Among 12 crystals of two elements, one with a volume per atom within 0.500 Å³ of 14.221 Å³ is sought. Calculations with rev-vdW-DF2 in CP2K are run for one candidate at a time.

For each candidate, the table gives the mean atomic mass, which is known beforehand.

```
candidate	structure	mean atomic mass (u)
NiSb2	Pnnm	100.74
BaSe3	P4/mbm	93.56
CdCl2	R-3m	61.10
Nb3Sn	Pm-3n	99.36
Na2O	antifluorite	20.66
PbF2	Pnma	81.73
Li2Pd	R3m	40.10
IrS2	rutile	85.45
IrTe2	CdI2 type	149.14
GeC	Pmma	42.32
ZrO2	I4_1/amd	41.07
CaHg	CsCl type	120.33
```

For crystals of two elements, earlier results suggest that the volume per atom is mostly larger where the mean atomic mass is higher. Candidates are chosen with this in mind. For IrS2, the first candidate, the result is 17.648 Å³. Since the value is above the target, a candidate with a lower mean atomic mass is chosen: CdCl2, at 61.10 u. Its result is 25.448 Å³. This does not fit the rule of thumb: the result for CdCl2 is further from the target, showing that mean atomic mass alone does not settle it. The search continues. Since the value is above the target, a candidate with a lower mean atomic mass is chosen: Na2O, at 20.66 u. Its result is 14.173 Å³. With this result, the search has found its crystal.